Goal for GaAs (zinc blende): find the biaxial strain in the (001) plane that gives a mean nearest-neighbour distance of 2.473 Å, to within 0.002 Å. Runs are done in ABINIT at the PBEsol level. The available settings are -1.2, 0, +1.2 and +2.4 %, and no others can be run.

First run at 0 %: 2.451 Å.

Current value too low. As stretching a crystal usually moves its atoms apart, +2.4 % is the setting to try now. It gives 2.473 Å.

That is within the tolerance of the target, so the search stops here.